# A chosen volume per atom sought among crystals of space group P3m1

Calculations with PBE in VASP 6.6.1, one candidate at a time, look for a volume per atom of 11.313 Å³ within 0.800 Å³ among 9 crystals of space group P3m1.

The candidates with their known mean atomic mass:

```
candidate	mean atomic mass (u)
CrRuN2	45.27
Zn3Cd3Te4Se2	100.14
AlIn3N4	53.43
Ti3Ta3Al2C4	65.70
HgPbSeS	129.71
HgCdSe2	117.74
B4AsPN2	22.14
NiCu2Ir	94.50
GaAu	133.35
```

In earlier results for crystals of space group P3m1, mean atomic masses and volumes per atom mostly rise together: a higher mean atomic mass usually means a larger volume per atom. This guides the choice.

AlIn3N4 first. Its volume per atom comes out as 14.681 Å³.

The result is too high, which points to a lower mean atomic mass. The next candidate is therefore CrRuN2, with a mean atomic mass of 45.27 u, and it gives 10.980 Å³.

Match found after two runs: this crystal meets 11.313 Å³ within tolerance.